Which of the crystals that contain magnesium has the wanted formation energy

Among 9 crystals that contain magnesium, we look for one whose formation energy is -1.284 eV/atom, allowing 0.100 eV/atom. Each candidate's formation energy is calculated in turn using LDA in Quantum ESPRESSO 7.5. For reference, the table lists the mean nearest-neighbour distance of each candidate, taken from earlier calculations.

\begin{tabular}{lr}
\hline
candidate & mean nearest-neighbour distance (Å) \\
\hline
Mg2ZnTe3 (I-4m2) & 2.69 \\
Mg4AsBrCl4 (Amm2) & 2.47 \\
Ba2Mg4Sb3As (Cm) & 2.89 \\
MgSiN2 (R-3m) & 1.97 \\
Mg2TiSn3O10 (Cm) & 1.96 \\
MgZnF4 (Cmmm) & 1.96 \\
Mg2Ti3SnO10 (Cm) & 1.90 \\
Mg2Si (antifluorite) & 2.71 \\
MgZn3CdS5 (R3m) & 2.32 \\
\hline
\end{tabular}

Earlier results for crystals that contain magnesium show that those with a larger mean nearest-neighbour distance mostly have a higher formation energy, and we use this to guide the choice of the next candidate.

1. The first candidate is MgZn3CdS5, whose formation energy comes out at -0.951 eV/atom.
2. Since the result is above the target, we turn to a crystal with a smaller mean nearest-neighbour distance, namely MgSiN2 (1.97 Å). It gives -1.324 eV/atom.

We have therefore found the crystal in question and can stop here.